Matching a target maximum gap near the Fermi level within a set of point defects in crystals that contain yttrium

The question is which of 12 point defects in crystals that contain yttrium has a maximum gap near the Fermi level of 3.1 eV, within 0.2 eV. The maximum gap near the Fermi level is calculated for one candidate at a time with r2SCAN in the unnamed plane-wave code.

The distance to the site's neighbours values below come from earlier calculations, one for each candidate.

```
candidate  crystal structure                      defect  mean distance to neighbours (Å)
YAl4N5                  C2/m  Cd-doped, cell of 60 atoms                           2.2880
Y2ScInN4               I-4m2  Pb-doped, cell of 32 atoms                           2.4668
YN                 rock salt  La-doped, cell of 54 atoms                           2.5322
YTaO4                   P2/c  Mo-doped, cell of 24 atoms                           2.0139
YGaO3                 P6_3cm   S-doped, cell of 30 atoms                           2.1960
Ba2YInTe5             Cmc2_1  Sb-doped, cell of 36 atoms                           3.0914
YScSi2O7                  C2  Al-doped, cell of 33 atoms                           1.7462
BaY2O4                spinel  Ca-doped, cell of 56 atoms                           2.3203
YVO4                  I4_1/a   W-doped, cell of 24 atoms                           1.7888
Y3In2N5                 R-3m  Zn-doped, cell of 30 atoms                           2.3786
LuYTa2O8                  C2                     12.5% N                           2.0040
LaY3O6                  P3m1  Ca-doped, cell of 40 atoms                           2.3141
```

Earlier results for point defects in crystals that contain yttrium suggest that a larger distance to the site's neighbours usually goes with a smaller maximum gap near the Fermi level, and we use that to guide the choice. For the first calculation I took Cd-doped YAl4N5. The result is 2.4 eV. That is too low, so the next candidate should have a smaller distance to the site's neighbours: S-doped YGaO3, with 2.1960 Å. It gives 3.2 eV. This crystal matches the target within tolerance, which ends the search.